Selecting a crystal by shear modulus among crystals of space group Amm2 that contain nitrogen

Target: a shear modulus of 179 GPa within 5 GPa. Candidates: 10 crystals of space group Amm2 that contain nitrogen. Calculations: MACE-MPA-0, MACE, one at a time.

For each candidate, the mean nearest-neighbour distance is already available from earlier calculations:

| candidate | mean nearest-neighbour distance (Å) |
|---|---|
| Ta5V3N8 | 2.136 |
| Al3BP3N | 1.978 |
| ScGaB2N4 | 1.726 |
| SrCa3Zn2N4 | 2.087 |
| Sr3CaZn2N4 | 2.110 |
| Al4P3N | 2.157 |
| TaV2CN2 | 2.125 |
| Hf4Ti4CN7 | 2.167 |
| TaNbN2 | 2.216 |
| Zr3HfTi2N6 | 2.196 |

The choice is guided by earlier results for crystals of space group Amm2 that contain nitrogen, in which those with a larger mean nearest-neighbour distance mostly also have a higher shear modulus. The first candidate is ScGaB2N4. Its shear modulus: 61 GPa. Since the last result is too low, the next candidate has a larger mean nearest-neighbour distance: SrCa3Zn2N4, at 2.087 Å, giving 41 GPa. With SrCa3Zn2N4, the result moved away from the target. The rule of thumb fails here, so mean nearest-neighbour distance is not the only factor. The search continues. Since the last result is too low, the next candidate has a larger mean nearest-neighbour distance: TaNbN2, at 2.216 Å, giving 177 GPa. This meets the target of 179 GPa, so the search ends with this crystal.